## The pressure at which PtSnS4 (P2/m) reaches a target minimum direct gap

At which pressure does the minimum direct gap of PtSnS4 (P2/m) come to 0.89 eV, within 0.04 eV? We determine this with r2SCAN in the unnamed plane-wave code. The crystal structures come from an earlier relaxation with PBE+D3(BJ). Only the settings 0, 1, 2 and 4 GPa are open to calculation.

The first run, at 0 GPa, gives 1.30 eV.

A first result above the target at the outermost setting leaves only one direction open. The search therefore turns to 1 GPa and finds 1.06 eV.

A straight line through the last two runs reaches the target at about 1.7 GPa. The nearest available setting is 2 GPa, and it gives 0.88 eV.

This is close enough to the target of 0.89 eV, which ends the search after three runs.